## Finding the biaxial strain in the (11-20) plane that gives BaSr2Ti2SnO9 (P3m1) a chosen effective electron mass

At what biaxial strain in the (11-20) plane does the effective electron mass of BaSr2Ti2SnO9 (P3m1) reach 1.42 mₑ, to within 0.01 mₑ? We answer this with calculations using rSCAN in VASP. Before these calculations, the structures were relaxed with a different method, PBE. The choice is restricted to 0, +1, +2 and +3 %, since these are the only settings at which a run can be made.

Our first calculation is made at 0 %. It gives 1.35 mₑ.

Starting at an end of the range gave a value that was too low. That leaves a single direction to search in, and the next choice is +1 %. It yields 1.42 mₑ. This meets the tolerance, and no further runs are needed.